Screening crystals of three elements for a chosen band gap

Which of these 12 crystals of three elements has a band gap of 1.3 eV, within 0.1 eV? We calculate the band gap one candidate at a time with HSE06 in VASP. We used structures already relaxed with r2SCAN and did not relax them again.

We already have the mean atomic mass of each candidate, shown below.

```
candidate     structure  mean atomic mass (u)
ZnSnP2            I-42d                 61.51
Si3Ge3N8           P31c                 29.59
Li2AuSb           F-43m                 83.15
HfRhP      half-Heusler                104.12
TaNbO4             Cmmm                 56.31
ZrSi4C5            P3m1                 26.36
HfTiO              P2/m                 80.79
AlPtMo6            Pm-3                 99.72
In5As3P2             C2                 86.08
CrBiO3              R3c                 61.79
Sn2AsP              R3m                 85.83
Cu3AgCl4          P-43m                 55.04
```

Earlier results for crystals of three elements show that those with a higher mean atomic mass mostly have a smaller band gap. We use this to choose the next candidate. Starting with CrBiO3, we get 3.5 eV. Too high. We move to a higher mean atomic mass and take AlPtMo6, with 99.72 u, which gives 0.0 eV. From the last two results, a straight line gives a mean atomic mass of about 85.63 u. Closest among the rest is Sn2AsP at 85.83 u, which gives 1.3 eV. That is close enough to 1.3 eV. This crystal is the answer, and the search took three runs.